### Searching among germanium vacancies for a crystal with a chosen defect formation energy

This search looks among 12 germanium vacancies for a defect formation energy of 8.5 eV within 0.4 eV. Each candidate is calculated in turn with PBE in Quantum ESPRESSO. From earlier calculations, outward shift of the neighbours is already known for each candidate:

| candidate | crystal structure | defect | mean outward shift of neighbours (Å) |
|---|---|---|---|
| Ge4TeSe2S | R3m | Ge vacancy (site 4 of 4), cell of 31 atoms | 0.103 |
| Si2GeN4 | Pm | Ge vacancy (site 2 of 2), cell of 27 atoms | 0.030 |
| RuGe | P2_13 | Ge vacancy, cell of 31 atoms | −0.054 |
| Mg4SiGe | P4/mmm | Ge vacancy, cell of 23 atoms | −0.048 |
| Si2Ge3SnN8 | Pm | Ge vacancy (site 2 of 3), cell of 27 atoms | 0.103 |
| GeO2 | I4_1/amd | Ge vacancy, cell of 29 atoms | 0.171 |
| Si2Ge5Sn | R3m | Ge vacancy (site 4 of 5), cell of 31 atoms | −0.308 |
| MoGe2 | I4/mmm | Ge vacancy, cell of 26 atoms | −0.026 |
| Ti2SiGe | Pmmm | Ge vacancy, cell of 31 atoms | −0.042 |
| W3Si4Ge2 | I4/mmm | Ge vacancy, cell of 35 atoms | −0.064 |
| Si3Ge4Sn | R3m | Ge vacancy (site 8 of 8), cell of 47 atoms | −0.480 |
| ZnGeO3 | R-3 | Ge vacancy, cell of 39 atoms | 0.249 |

In earlier results for germanium vacancies, outward shift of the neighbours and defect formation energy mostly rise together: a larger outward shift of the neighbours goes with a higher defect formation energy. This guides the choice.

1. The first candidate is the Ge vacancy in Ti2SiGe, with a defect formation energy of 2.0 eV.
2. The value lies below the target. A candidate with a larger outward shift of the neighbours is needed. The Ge vacancy in ZnGeO3, at 0.249 Å, gives 9.8 eV.
3. Joining the last two results by a straight line gives an outward shift of the neighbours of about 0.200 Å. The Ge vacancy in GeO2, with 0.171 Å, is nearest among those left and yields 10.7 eV.
4. This moved away from the target. Clearly outward shift of the neighbours is not the only factor, as the Ge vacancy in GeO2 shows, and the search continues. Since the result is above the target, the Ge vacancy in Si2GeN4 is chosen next for its smaller outward shift of the neighbours of 0.030 Å. Its result is 8.6 eV.

Being within the tolerance, this crystal concludes the search.